In this part we want to find the strain along [001] under uniaxial stress at which the volume per atom of CaTe (rock salt) reaches 31.75 Å³, within 0.05 Å³. To answer this we ran calculations with PBEsol in VASP. The calculations could be done at -2, -1, 0, +1 and +2 % only.

The first run, at −2 %, gives 30.79 Å³. So far the value is too low. We know that stretching a crystal usually gives it more volume, so the next step was −1 %, which gave 31.02 Å³. The linear estimate from the last two runs is about +2.2 %. We used +2 %, the nearest available setting, which gives 31.72 Å³. That lies within the tolerance of the target, so no more runs are needed.